## Searching among crystals of space group P4_2/mnm for a wanted formation energy

Our goal is a formation energy of -2.101 eV/atom, within 0.050 eV/atom, and the candidates are 14 crystals of space group P4_2/mnm. Each is calculated separately with PBE+U using VASP.

The volume per atom of every candidate is already known from earlier calculations, as the following table shows.

| candidate | volume per atom (Å³) |
|---|---|
| Cr2WO6 | 10.97 |
| FeCu2F6 | 12.31 |
| NiCu2F6 | 11.69 |
| CoNi2F6 | 11.67 |
| V2TeO6 | 11.23 |
| Na6Co2O5 | 15.20 |
| Nb2VO6 | 12.13 |
| Cs6Co2O5 | 26.29 |
| K6Co2O5 | 20.38 |
| Rb6Co2O5 | 22.98 |
| MnHg2F6 | 16.23 |
| Gd2WBC | 17.79 |
| Cs2K4Co2O5 | 21.73 |
| LiMnAg2O3 | 13.81 |

Since earlier results for crystals of space group P4_2/mnm show that a larger volume per atom mostly goes with a higher formation energy, the volume per atom of each candidate serves as a guide in choosing which one to try.

The search begins with Nb2VO6, which yields -2.875 eV/atom. Being below the target, the result points toward a larger volume per atom, so we calculate Gd2WBC (17.79 Å³) and find -0.230 eV/atom. From the last two points, a straight line reaches the target at a volume per atom of about 13.79 Å³. We therefore calculate LiMnAg2O3, whose volume per atom of 13.81 Å³ is closest, and obtain -1.190 eV/atom. Being above the target, the result points toward a smaller volume per atom, so we calculate FeCu2F6 (12.31 Å³) and find -2.077 eV/atom. This crystal is therefore the one the search was looking for.